**Screening crystals of space group R32 that contain oxygen for a given band gap**

This search runs through 11 crystals of space group R32 that contain oxygen one at a time, calculating the band gap with HSE06@PBE in GPAW, until one gives 4.72 eV within 0.10 eV. The structures used here come from a prior relaxation with PBE. Candidates, with their mean atomic mass as already known:

```
candidate   mean atomic mass (u)
PbGeO3                     65.57
LaIn3B4O12                 35.93
SrSnBi2O6                  72.03
SrY2SnO6                   48.01
LaAl2BO6                   29.97
GeSnO3                     47.87
CdSiO3                     37.70
InBiO3                     74.36
MgHfAl2O6                  35.28
AlIn2BO6                   36.34
LaGa2BiO6                  58.33
```

The search is guided by earlier results for crystals of space group R32 that contain oxygen, in which a higher mean atomic mass mostly came with a smaller band gap.

Run 1: CdSiO3, with a band gap of 3.20 eV. The result falls short of the target. Next comes LaAl2BO6, whose mean atomic mass is lower at 29.97 u. Result: 4.66 eV. With this result inside the tolerance, the crystal is identified and the search is complete after two runs.